# Picking a crystal by its elastic constant C12 from crystals that contain antimony

One of 11 crystals that contain antimony is wanted whose elastic constant C12 is 27.59 GPa within 4.00 GPa. The elastic constant C12 comes from MACE-MPA-0 runs in MACE, one crystal per run. For every candidate, the mean nearest-neighbour distance is already available from previous calculations and is listed below.

| candidate | structure | mean nearest-neighbour distance (Å) |
|---|---|---|
| In3SbAs2 | P3m1 | 2.7098 |
| GaBSbP | P3m1 | 2.1807 |
| InSb | zinc blende | 2.8628 |
| GaIn2Sb3 | P-3m1 | 2.9661 |
| Nb2SbC | P6_3/mmc | 2.4089 |
| Sn8Sb4Br3Cl | R-3m | 3.1151 |
| Al2Ga4SbAs5 | P3m1 | 2.4956 |
| Ba2VSbO6 | P4/mmm | 2.1869 |
| BSbN2 | R3m | 1.7358 |
| LaMg2SbO6 | R-3 | 2.0693 |
| In3SbAsP | P3m1 | 2.6728 |

Among crystals that contain antimony, a larger mean nearest-neighbour distance has mostly gone with a lower elastic constant C12 in earlier results, and the search uses this.

Al2Ga4SbAs5 comes first and gives 48.66 GPa. Above the target. Next is In3SbAsP, whose mean nearest-neighbour distance is larger at 2.6728 Å, with a result of 36.32 GPa. A straight line through the last two results gives a target mean nearest-neighbour distance of about 2.7982 Å. InSb, at 2.8628 Å, is the closest one left and yields 34.06 GPa. Since that is too high, GaIn2Sb3, with a larger mean nearest-neighbour distance of 2.9661 Å, is next. Result: 28.89 GPa. The target is met by GaIn2Sb3, at 28.89 GPa, found after four runs.